Out of 10 point defects in crystals that contain antimony, we look for one with a substitution energy of -0.20 eV, within 0.03 eV, and compute the substitution energy one candidate at a time with PBE+D3(BJ) in CP2K. Earlier calculations tell us the distance to the site's neighbours of all the candidates. Let us write them down.

```
candidate   crystal structure                      defect  mean distance to neighbours (Å)
In2BiSbTe6                 Cm  Cd-doped, cell of 30 atoms                             3.02
Al2SbAs                 P-4m2  Si-doped, cell of 32 atoms                             2.55
Ga3Sb2As                 Imm2  In-doped, cell of 30 atoms                             2.74
Bi5Sb3                    R3m  As-doped, cell of 32 atoms                             2.85
BiSb3Te5S                 R3m  As-doped, cell of 40 atoms                             2.79
Al2GaSb3                 P3m1  Si-doped, cell of 24 atoms                             2.44
Ga3SbAs2                I-4m2  In-doped, cell of 30 atoms                             2.64
Sb4Te5Se                 R-3m  Pb-doped, cell of 30 atoms                             3.11
Ga4BiSb3                P-4m2  Si-doped, cell of 32 atoms                             2.69
In3Sb2P                  P3m1  Sn-doped, cell of 24 atoms                             2.78
```

Here the distance to the site's neighbours helps us. For point defects in crystals that contain antimony, earlier results show that a larger distance to the site's neighbours mostly means a lower substitution energy, so we pick candidates accordingly.

Our first calculation, for Si-doped Al2GaSb3, gives a substitution energy of 0.88 eV.

Since we're above the target, we try As-doped Bi5Sb3, with its larger distance to the site's neighbours of 2.85 Å. It gives 0.12 eV.

The linear estimate from our last two results points to a distance to the site's neighbours of about 3.02 Å. We take Cd-doped In2BiSbTe6, nearest at 3.02 Å, and get 0.27 eV.

The result for Cd-doped In2BiSbTe6 moves away from the target, against the rule of thumb, so distance to the site's neighbours is not all that matters. We keep searching. Since we're above the target, we try Pb-doped Sb4Te5Se, with its larger distance to the site's neighbours of 3.11 Å. It gives -0.20 eV.

So this is the crystal we are looking for, and we stop after four runs.